# Finding the pressure that gives BaO (rock salt) a chosen density

At which pressure does the density of BaO (rock salt) reach 6.431 g/cm³, within 0.030 g/cm³? We answer this with PBEsol calculations in VASP. The calculations cover only the settings 0, 2, 4 and 8 GPa.

At 0 GPa, the starting point, the calculation yields 6.158 g/cm³. The value so far is too low. Since pressure raises the density, the next run moves to 2 GPa, which gives 6.309 g/cm³.

From a linear estimate through the last two points, the target lies at about 3.6 GPa. At 4 GPa, the closest available setting, the calculation gives 6.447 g/cm³. The value falls within the tolerance, which concludes the search.